Determination of the biaxial strain in the (001) plane at which W4TeSe7 (Pm) attains a specified strain normal to the plane

The strain normal to the plane of W4TeSe7 (Pm) is to be brought to 0.70 %, within 0.07 %, by adjusting the biaxial strain in the (001) plane. Each run is an r2SCAN+D3(BJ) calculation in VASP. Calculations are available at the following settings only: -1.6, -0.8, +0.8 and +1.6 %.

A first run at +0.8 % gives -0.34 %. The search has so far produced a value that is too low. Because a crystal that is stretched in a plane usually gets thinner across it, it proceeds to -1.6 %, where the result is 0.71 %.

This falls within the tolerance of the target, so the search ends. Interpolated between the calculated points, a value of exactly 0.70 % lies at about -1.577 %.